# The longitudinal speed of sound of crystals with the zinc-blende structure and the search for a given value

I searched 9 crystals with the zinc-blende structure for a longitudinal speed of sound of 3.565 km/s, allowing 0.100 km/s. The calculations were made with AM05 in VASP 6.6.1, one candidate after another. The following table gives the volume per atom of the candidates, taken from earlier calculations.

| candidate | volume per atom (Å³) |
|---|---|
| CuSe | 19.8 |
| GeSn | 28.9 |
| GaSb | 28.7 |
| ZnO | 11.9 |
| BeS | 14.3 |
| CdS | 25.1 |
| HgSe | 29.3 |
| CdSe | 28.5 |
| SnC | 15.9 |

Among crystals with the zinc-blende structure, a larger volume per atom has mostly gone together with a lower longitudinal speed of sound in earlier results, and this guided the search.

The first calculation, for BeS, gave 8.731 km/s. As the value was too high, I moved to HgSe, whose volume per atom of 29.3 Å³ is larger. It gave 2.939 km/s. Joining the last two results by a straight line suggests a volume per atom of about 27.7 Å³. I took CdSe (28.5 Å³), the nearest of those left, and obtained 3.555 km/s. This is the crystal I was looking for, so the search ends here.